### Fermi velocity of Zn2CoAg (P4/mmm) as a function of biaxial strain in the (001) plane

For Zn2CoAg (P4/mmm), the biaxial strain in the (001) plane is varied until the calculated Fermi velocity equals 4.60 ×10⁵ m/s within 0.03 ×10⁵ m/s. All runs use PW91 in SIESTA. Only the following settings can be evaluated: -1, -0.5, 0, +0.5 and +1 %.

An initial run is made at 0 % and gives 4.68 ×10⁵ m/s. This is above the target. As a single run does not show in which direction to move, a second run is made at -1 %. It gives 4.43 ×10⁵ m/s. The linear estimate based on the last two runs is approximately -0.32 %. The closest setting that can be used is -0.5 %, and it yields 4.59 ×10⁵ m/s. This is within the tolerance of the target, and the search ends.